We want to find, among 11 crystals of four elements, one with a band gap of 2.051 eV (within 0.080 eV). Each candidate is calculated in turn using r2SCAN+rVV10 in VASP. The atomic positions and cell shapes were taken from a prior PBE relaxation.

As a guide, the mean atomic mass of all candidates is listed here.

<table>
<tr><th>candidate</th><th>structure</th><th>mean atomic mass (u)</th></tr>
<tr><td>Ca2TiTeO6</td><td>C2/m</td><td>35</td></tr>
<tr><td>Sr2TaBiO6</td><td>P4/mmm</td><td>66</td></tr>
<tr><td>SrZrGaSb</td><td>Amm2</td><td>93</td></tr>
<tr><td>HfW3S4O4</td><td>Cmmm</td><td>77</td></tr>
<tr><td>MgScGaO4</td><td>R3m</td><td>29</td></tr>
<tr><td>Al6Sb3As2P</td><td>Cm</td><td>59</td></tr>
<tr><td>Al2Ga2Se3S3</td><td>P1</td><td>53</td></tr>
<tr><td>W2MoSi4Ge2</td><td>Cm</td><td>80</td></tr>
<tr><td>Al3GaSb2As2</td><td>Fmm2</td><td>68</td></tr>
<tr><td>KNa2SbI6</td><td>P4/m</td><td>97</td></tr>
<tr><td>TaGeSnC</td><td>Pmm2</td><td>96</td></tr>
</table>

Earlier results show that, for crystals of four elements, those with a higher mean atomic mass mostly have a smaller band gap. The choice of candidates follows this.

1. I started with Al3GaSb2As2, whose band gap comes out as 0.808 eV.
2. Since the result is too low, I moved to a crystal with a lower mean atomic mass, namely Al2Ga2Se3S3 (53 u), which gives 2.084 eV.

With this result the crystal counts as a match for 2.051 eV, and no further candidates need to be checked.